Finding a crystal with a target minimum optical phonon frequency among crystals of space group P3m1

We look for a minimum optical phonon frequency of 28.9 cm⁻¹, within 2.0 cm⁻¹, among 11 crystals of space group P3m1, calculating one candidate at a time with PET-OMAD-S+D3(BJ) in UPET. The table below lists the volume per atom of every candidate, taken from earlier calculations.

```
candidate   volume per atom (Å³)
MgZnSe2                   23.437
GaInN2                    13.180
Al3AsPN                   17.098
AlGaIn4As6                25.584
Mg2ZnCdSe4                24.831
Zn2NCl                    15.696
AlGaIn4N6                 13.703
GaInSb2                   30.379
MgZn2SeS2                 20.722
AlGaIn4P6                 23.008
AlGeP                     20.687
```

Among crystals of space group P3m1, a larger volume per atom mostly goes with a lower minimum optical phonon frequency, according to earlier results. This helps us choose.

Starting with Al3AsPN, we get a minimum optical phonon frequency of 73.4 cm⁻¹. Too high. We pick a crystal with a larger volume per atom, AlGaIn4As6 (25.584 Å³), and get 27.9 cm⁻¹. This crystal meets the target within the tolerance, and the search ends after two runs.